Films with (001) faces that contain aluminium screened by surface energy

We look for a surface energy of 0.899 J/m², within 0.040 J/m², among 10 films with (001) faces that contain aluminium. The surface energy is calculated with PET-OMat-S in UPET 0.3.1, one candidate at a time.

From earlier calculations, each candidate has a known mean nearest-neighbour distance. The table collects them.

| candidate | crystal structure | film | mean nearest-neighbour distance (Å) |
|---|---|---|---|
| Al5Co2(001) | C2/m | 11.9 Å | 2.43 |
| AlNi(001) | P2_13 | 6.9 Å | 2.39 |
| Al2CoNi(001) | P2_1 | 9.1 Å | 2.38 |
| AlCo2Cu2(001) | I4/mmm | 7.3 Å | 2.46 |
| Al2CuAg2(001) | C2/m | 13.9 Å | 2.69 |
| Al4Co(001) | I4/m | 3.8 Å | 2.52 |
| Al(001) | fcc | 18.1 Å | 2.85 |
| Al2Co(001) | I4/mmm | 8.3 Å | 2.51 |
| Al3Ru2(001) | I4/mmm | 21.5 Å | 2.55 |
| Al2Cu2Pt(001) | C2/m | 13.4 Å | 2.52 |

Earlier results give us a rule of thumb for films with (001) faces that contain aluminium. When the mean nearest-neighbour distance is larger, the surface energy is mostly lower. This guides which candidate we try.

First candidate: Al2CoNi(001). Its surface energy is 2.457 J/m². The result is too high. We move to a larger mean nearest-neighbour distance and take Al(001) (2.85 Å). It gives 0.906 J/m². So the search ends here, after two runs. This is the crystal we wanted.